### Which strain along [010] under uniaxial stress gives Si2SnO6 (C222) the wanted uniaxial stress

Using MACE-MPA-0 in MACE 0.3.16, I searched for the strain along [010] under uniaxial stress at which Si2SnO6 (C222) has a uniaxial stress of −1.3 GPa, to within 0.1 GPa. The available runs cover -2.4, -1.2, +1.2 and +2.4 % and nothing in between.

The first run, at +2.4 %, gives 1.5 GPa.
With the value too high, I used what is known from physics: more stretching needs more tensile stress. That pointed me to −1.2 %, and the run gave −0.6 GPa.
Drawing a straight line through the last two results puts the target at about −2.4 %. At −2.4 %, the nearest setting I can use, the result is −1.2 GPa.
That is within the tolerance, so I ended the search here after three runs.